### Determination of the thickness of a hydrogen-capped film with (11-20) faces that yields a target ionisation energy in Si3Ge (R3m)

For Si3Ge (R3m), the thickness of a hydrogen-capped film with (11-20) faces is sought at which the ionisation energy comes to 5.160 eV, with a tolerance of 0.030 eV. The runs are r2SCAN+rVV10 calculations performed in the unnamed plane-wave code. Calculations can be carried out only at 3.9, 7.8, 11.6 and 15.5 Å.

A first calculation at 7.8 Å gives 4.791 eV. The first result lies below the target, but the direction in which to proceed cannot be inferred from one run. At 15.5 Å, the value is 4.657 eV. The value moved away from the target. Reversing direction, the run at 3.9 Å gives 5.180 eV. This value meets the target of 5.160 eV within the tolerance, and no further run is needed.

For reference, the runs described above are tabulated below in the sequence in which they were carried out.

```
thickness (Å)  ionisation energy (eV)
7.8                             4.791
15.5                            4.657
3.9                             5.180
```